Out of 12 crystals of space group R3m, we look for one with a band gap of 1.75 eV, within 0.20 eV, and compute the band gap one candidate at a time with HSEsol in the unnamed code. The geometry comes from another method: we relax each crystal structure with PBEsol before computing anything else.

We start with what we have, the mean atomic mass of every candidate:

```
candidate,mean atomic mass (u)
BaTiO3,47
K2Li2AsBr,41
Zn3Hg2S5,76
In2Au3Sb5,143
Ga4In4BiSb3As4,101
Zn4TeSe3,78
CrAgS2,56
Al2GaInBN5,32
K2BrClO6,29
In2AsN,80
Al2Ga3Sb5,87
Cd4Se3S,90
```

We lean on a trend from earlier results. In crystals of space group R3m, the ones with a higher mean atomic mass mostly show a smaller band gap, and that tells us where to look.

Our first calculation, for Zn4TeSe3, gives a band gap of 1.43 eV.

That lands too low. We choose Zn3Hg2S5, which has a lower mean atomic mass of 76 u, and get 1.25 eV.

The rule of thumb fails for Zn3Hg2S5, whose result moves away from the target. We note that mean atomic mass isn't all that counts and keep going. Since we're below the target, we try CrAgS2, with its lower mean atomic mass of 56 u. It gives 1.77 eV.

That matches what we want, so this crystal is our answer.